To establish the pressure that gives Ta3W2C5 (I4/mmm) a mean nearest-neighbour distance of 2.2037 Å (tolerance 0.0006 Å), a series of PBE calculations was performed with VASP 6.6.1. Runs are available at 0, 2, 4 and 6 GPa and at no other settings.

The search started at 4 GPa, where the value obtained was 2.2001 Å. The value obtained so far was too low. Since pressure usually brings the atoms closer together, the next run used 2 GPa, which gave 2.2039 Å. The result is within the tolerance, and no further runs were needed. In total the search took two runs.